Crystals of three elements: search for a given minimum direct gap

Goal: find among 15 crystals of three elements a crystal whose minimum direct gap is 1.963 eV, within 0.090 eV. Each candidate was calculated separately with PBEsol in Quantum ESPRESSO 7.5.

Earlier calculations had given the formation energy for every candidate, as shown in the following table.

```
candidate        formation energy (eV/atom)
ScBN2 (P3m1)                         −0.831
Al4GeO8 (C2/m)                       −2.777
SrWS4 (I4_1/a)                       −0.963
TiZnO3 (R-3c)                        −2.422
MgGeSe3 (R3c)                        −0.506
ScGaN2 (R3m)                         −1.092
Sr4PtO6 (R-3c)                       −2.363
ZrAl2Ru (F-43m)                      −0.512
B5As2P3 (C2)                         −0.269
Ga4As3P (R3m)                        −0.328
YAlN2 (Pm)                           −1.389
GaIn2P3 (Imm2)                       −0.263
ScGaN2 (P-3m1)                       −1.119
Li6Br3N (Fm-3m)                      −1.142
ZnGeN2 (R-3m)                         0.062
```

For crystals of three elements, earlier results indicated that the minimum direct gap is mostly smaller where the formation energy is higher. The choice was guided by this. We started with ScGaN2 (R3m), which gave 2.316 eV. The value was above the target. We moved to a higher formation energy and took ScBN2 (−0.831 eV/atom), which gave 1.960 eV. The result was within the tolerance, and the search ended with this crystal.